Calculations with AM05 in ABINIT 10.8.3 tell us at which strain along [010] under uniaxial stress the band gap of TaSbO5 (Pm) equals 0.751 eV within 0.020 eV. A relaxation with PBE precedes these calculations and supplies the structures. Only the settings 0, +1.2, +2.4 and +3.6 % are available for a run, and the search stays within them.

At 0 %, the first calculation yields 1.033 eV. The search starts at the end of the available range, but the value there is too high. As a result, every remaining candidate lies on one side, and +2.4 % comes next. It yields 0.747 eV. This lies within the tolerance, so the search stops after two runs.